Using VASP with PBE+D3, we calculate the maximum zone-centre phonon frequency without LO shift of 8 crystals that contain gallium one at a time, until one reaches 361.07 cm⁻¹ within 7.00 cm⁻¹.

Below, each candidate is listed with its mean nearest-neighbour distance from earlier calculations.

```
candidate	structure	mean nearest-neighbour distance (Å)
GaP	zinc blende	2.3688
GaSe	P-6m2	2.4635
GaSb	zinc blende	2.6722
GaInSe2	P6_3mc	2.5763
GaInCu2O4	P-3m1	1.9215
CaLiGaAs2	P3m1	2.5741
GaAlP2	P-4m2	2.3686
GaInS2	P6_3mc	2.4468
```

Among crystals that contain gallium, a larger mean nearest-neighbour distance has mostly gone with a lower maximum zone-centre phonon frequency without LO shift in earlier results, and the search uses this as a guide.

1. We start with GaInCu2O4, which gives 702.64 cm⁻¹.
2. Above target, so we choose a larger mean nearest-neighbour distance. GaInS2 (2.4468 Å) gives 319.93 cm⁻¹.
3. A linear estimate based on the last two results gives a mean nearest-neighbour distance of about 2.3903 Å. Of the remaining crystals, GaP is closest at 2.3688 Å, and its result is 350.54 cm⁻¹.
4. A straight line through the last two results puts the target at a mean nearest-neighbour distance of about 2.3420 Å. Of the candidates left, GaAlP2 comes nearest with 2.3686 Å, and it gives 432.91 cm⁻¹.

The search ends without a match. Going by the results so far and the rule that guided the search, the wanted crystal should have a mean nearest-neighbour distance between 2.3686 Å and 2.3688 Å, but none of the untried candidates falls in that range. The closest result came from GaP, at 350.54 cm⁻¹.